Sequential PBE+D3 calculations in CP2K are used to identify, among 9 elemental crystals, a crystal with a longitudinal speed of sound of 3.14 km/s within 0.09 km/s. The mean nearest-neighbour distance of the candidates, known from previous calculations, is listed below.

```
candidate     mean nearest-neighbour distance (Å)
Te (P3_221)                                 2.945
Ge (diamond)                                2.489
Te (P3_121)                                 2.946
Au (fcc)                                    2.895
Cu (fcc)                                    2.531
Sn (I4/mmm)                                 3.349
As (Pm-3m)                                  2.722
In (I4/mmm)                                 3.330
Al (fcc)                                    2.831
```

Previous results for elemental crystals establish a tendency for the longitudinal speed of sound to be lower where the mean nearest-neighbour distance is larger. The search makes use of this.

1. The search starts with Sn: 2.87 km/s.
2. The result is too low. Next is a crystal with a smaller mean nearest-neighbour distance: In, with 3.330 Å. It gives 2.54 km/s.
3. The rule of thumb fails for In, showing that mean nearest-neighbour distance is an incomplete guide. Further candidates are evaluated. A smaller mean nearest-neighbour distance is sought next because the value is too low, and Te (P3_121), with a mean nearest-neighbour distance of 2.946 Å, gives 3.04 km/s.
4. A linear estimate in mean nearest-neighbour distance gives about 2.869 Å. The best match left is Au (2.895 Å), with 3.11 km/s.

This is the crystal that was sought, and the search ends.